Which of 11 crystals of space group Cmmm has a maximum zone-centre phonon frequency without LO shift of 901 cm⁻¹ within 30 cm⁻¹? The maximum zone-centre phonon frequency without LO shift is calculated with PET-OMAD-S in UPET, one candidate at a time.

From earlier calculations, the candidates have the following mean nearest-neighbour distances.

```
candidate,mean nearest-neighbour distance (Å)
Sc7AlN8,2.18
MgGa2As2,2.65
TiAl3,2.73
Al3Pd5,2.59
WMoO6,1.90
Sc7BN8,2.13
HfSi2SnO8,1.84
Si3GeO8,1.78
Ca3CdO4,2.36
Sc7GaN8,2.21
Au7Pd,2.84
```

Earlier results for crystals of space group Cmmm show that those with a larger mean nearest-neighbour distance mostly have a lower maximum zone-centre phonon frequency without LO shift, which guides the choice.

1. We start with TiAl3, whose maximum zone-centre phonon frequency without LO shift comes out as 385 cm⁻¹.
2. Being too low, the result calls for a smaller mean nearest-neighbour distance. Sc7BN8, with 2.13 Å, gives 694 cm⁻¹.
3. The value falls short of the target, so HfSi2SnO8, with a smaller mean nearest-neighbour distance of 1.84 Å, comes next and gives 846 cm⁻¹.
4. Since the result is too low, we turn to a smaller mean nearest-neighbour distance and take Si3GeO8 (1.78 Å). It gives 888 cm⁻¹.

The search therefore ends here, with this crystal as the one sought.